Looking for the strain along [100] under uniaxial stress that gives NbAlRu2 (P4/mmm) a density of 8.988 g/cm³ (within 0.007 g/cm³). Using PBE in VASP. The available settings are -1.2, 0, +1.2 and +2.4 %. Nothing in between can be run.

Initial setting 0 %. Got 9.040 g/cm³.

+1.2 % is next, because stretching a crystal usually lowers its density and the value so far is too high. It gives 8.992 g/cm³.

That is within the tolerance. We stop here.